The question is which of 8 crystals that contain germanium has a minimum direct gap of 0.26 eV, within 0.06 eV. The minimum direct gap is calculated with LDA in CP2K, one candidate at a time. The crystal structures were relaxed beforehand with PBE, not with the method used for these values.

The mean atomic mass of each candidate, known in advance, is listed here.

```
candidate   structure  mean atomic mass (u)
TiGeO4           Cmmm                 30.75
Ge2SnN4           R3m                 45.71
SiGe             P3m1                 50.36
MgGeO3           C2/m                 28.99
Ge3SnO8          Pmmm                 38.72
GeC4              R3m                 24.13
ZrGeTe4        Cmc2_1                112.38
Sc2GeTe3Se       Imm2                 89.19
```

Earlier results for crystals that contain germanium show that those with a higher mean atomic mass mostly have a smaller minimum direct gap. That is a useful guide when choosing the next candidate.

The calculation for Ge3SnO8, the first candidate, gives 0.50 eV. To bring the value down, the next candidate needs a higher mean atomic mass. That is SiGe, with 50.36 u, which gives 0.63 eV. Contrary to the rule of thumb, SiGe ends up further from the target, so other things besides the mean atomic mass matter. We are above the target, so I chose Sc2GeTe3Se, which has a higher mean atomic mass (89.19 u). The calculation gives 0.30 eV. So this crystal is the one, found after three runs.